Sought is the biaxial strain in its plane at which WMoSe4 (single layer) has a minimum direct gap of 1.491 eV, within 0.010 eV. Calculations with r2SCAN in GPAW are used. The crystal structures were relaxed with PBE before these calculations. Calculations can be carried out only at -1.6, -0.8, 0, +0.8 and +1.6 %.

The calculation at -1.6 % yields 1.649 eV. The opening run at the outermost setting gave too high a value. The search was accordingly continued on the only side left, with 0 %, for which 1.569 eV was obtained. Linear estimation from the last two runs gives about +1.56 %. The run is made at +1.6 %, the closest available, with the result 1.420 eV. A linear estimate from the last two runs puts the target near +0.84 %. At +0.8 %, the closest setting available, 1.495 eV is obtained. With this, 1.491 eV is matched within the tolerance after four runs, and the search is closed.